A crystal with a minimum direct gap of 1.951 eV, within 0.060 eV, was sought among 10 crystals that contain nitrogen. The minimum direct gap was calculated for one candidate after another with LDA in GPAW 26.7.0. All structures used here had first been relaxed with PBE. The candidates are listed below together with their mean atomic mass, known from before.

| candidate | mean atomic mass (u) |
|---|---|
| Al3Ga5N8 (Cm) | 33.85 |
| Sc2In3BN6 (Cm) | 44.10 |
| GaInN2 (Pmc2_1) | 53.14 |
| HfInN2F (P-6m2) | 68.06 |
| Sc2AlGa3N6 (Cm) | 34.18 |
| V3In3N8 (P-6) | 43.52 |
| Zr4SN4O (Cm) | 46.90 |
| YInN2 (R-3m) | 57.94 |
| YAlInN3 (P3m1) | 45.45 |
| Y2ScAlN4 (Pmm2) | 38.22 |

For crystals that contain nitrogen, a higher mean atomic mass has been found in earlier results to go mostly with a smaller minimum direct gap. The choice was guided by this.

First, YInN2 was calculated, with a result of 1.694 eV.

Too low a result was obtained, and the next candidate, GaInN2, was picked for its lower mean atomic mass of 53.14 u. Its result is 0.447 eV.

For GaInN2, the result went the wrong way, which shows that the mean atomic mass does not decide everything. The search was continued from there. To bring the result up, Al3Ga5N8 was taken next, as its mean atomic mass of 33.85 u is lower. It gave 2.658 eV.

A linear estimate from the last two results places the target at a mean atomic mass of about 40.02 u. The nearest remaining candidate is Y2ScAlN4, at 38.22 u, which gave 1.338 eV.

The last two results, joined by a straight line, reach the target at a mean atomic mass of about 36.19 u. The candidate nearest to this, Sc2AlGa3N6 (34.18 u), gave 1.913 eV.

The tolerance is met, so this is the crystal that was being looked for.